Among 13 crystals that contain silicon, we seek a density of 11.80 g/cm³, within 0.30 g/cm³. Each trial is one PBE calculation in VASP 6.6.1. Known beforehand is the mean atomic mass of every candidate:

| candidate | structure | mean atomic mass (u) |
|---|---|---|
| TiPtRuSi2 | I-4m2 | 80 |
| Zr2TiNiSi4 | Pm | 50 |
| Ni4Si3Ge | R3 | 49 |
| PdPtSi | I-4m2 | 110 |
| LaTiSi2 | Pmn2_1 | 61 |
| Si3C | Fmm2 | 24 |
| Pd8SiGe3 | P-6m2 | 91 |
| ZrSi4C5 | R3m | 26 |
| LaNi2SiPb | I4mm | 98 |
| WSiGe | Pm | 95 |
| Si7Sn2C3 | Cm | 39 |
| TiVSi4 | F222 | 35 |
| Si7Ge2Sn3C2 | Cm | 52 |

Earlier results for crystals that contain silicon show mean atomic mass and density mostly rising together: a higher mean atomic mass, a higher density. The next candidate is chosen accordingly.

First, TiVSi4. Its density comes out as 4.35 g/cm³.

To bring the value up, we choose a higher mean atomic mass. PdPtSi has 110 u and gives 11.62 g/cm³.

This is the crystal sought, found after two runs.